Using PySCF with LDA, we locate the pressure at which Pb5Te2SeS2 (I4mm) reaches a minimum direct gap of 0.537 eV to within 0.009 eV. All calculations use structures that we first relax with r2SCAN. The available settings are limited to 0, 0.5, 1, 1.5 and 2 GPa.

The search begins at 0 GPa, which gives 0.573 eV.

Since the first run starts from the edge of the range and gives too high a value, the search can only move one way. The run with 0.5 GPa follows and gives 0.537 eV. This value is within the tolerance, which ends the search.